# Which pressure puts the lattice parameter a of GaRu (CsCl type) where we want it

We want the pressure at which GaRu (CsCl type) has a lattice parameter a of 3.011 Å, give or take 0.001 Å. The runs below use PBE in CP2K 2026.2. For this one, runs can be done at 0, 1.5, 3, 4.5 and 6 GPa and nowhere in between.

The first run, at 4.5 GPa, gives 3.018 Å.

The value so far is too high. Since pressure usually shortens the lattice parameters, the next setting to try is 6 GPa, and that gives 3.011 Å.

The result is within the tolerance around the target, which ends the search after two runs.